Question: which of 9 crystals of space group Pm-3m has a linear thermal expansion coefficient at 300 K of 14.9 ×10⁻⁶/K, within 0.6 ×10⁻⁶/K? We calculate the linear thermal expansion coefficient at 300 K one candidate at a time, using PBEsol in Quantum ESPRESSO. Earlier calculations give the Debye temperature of each candidate. The table below lists them.

| candidate | elastic Debye temperature (K) |
|---|---|
| NaAg3Cl4 | 181.7 |
| Y3ScS4 | 400.7 |
| Sn3PbTe4 | 216.0 |
| TiNb3H8 | 594.0 |
| Ca4Te3Se | 266.9 |
| SrCa3Se4 | 313.7 |
| Mg3PbSe4 | 301.8 |
| Zr4CN3 | 698.6 |
| La3InN | 284.6 |

We pick candidates using earlier results for crystals of space group Pm-3m. In that group, a higher Debye temperature mostly means a smaller linear thermal expansion coefficient at 300 K.

The first candidate is Ca4Te3Se. Its linear thermal expansion coefficient at 300 K comes out as 16.9 ×10⁻⁶/K. This is too high. So we pick a crystal with a higher Debye temperature: SrCa3Se4, at 313.7 K. It gives 14.9 ×10⁻⁶/K. The target is met by SrCa3Se4, which gives 14.9 ×10⁻⁶/K, after two runs.